At which biaxial strain in the (0001) plane does the minimum direct gap of SiC (P6_3mc) reach 3.223 eV, within 0.006 eV? Calculations with PBEsol in VASP 6.6.1 answer this. Calculations can only be carried out at the following settings: -2.4, -1.6, -0.8 and 0 %.

The first run, at 0 %, gives 3.234 eV. Next comes -1.6 %, which gives 3.165 eV. It is chosen because the first run, made at the extreme setting, gave a value that was too high, so only settings on the opposite side are left to try.

The target is bracketed by the runs at -1.6 % and 0 %. We therefore calculate at -0.8 %, between these settings, and get 3.204 eV. No setting meets the target. The target of 3.223 eV falls between the results for -0.8 % and 0 %, two neighbouring settings, yet both miss it by more than the tolerance. The nearest result comes from 0 %, at 3.234 eV, and a straight line between the two gives roughly -0.29 %.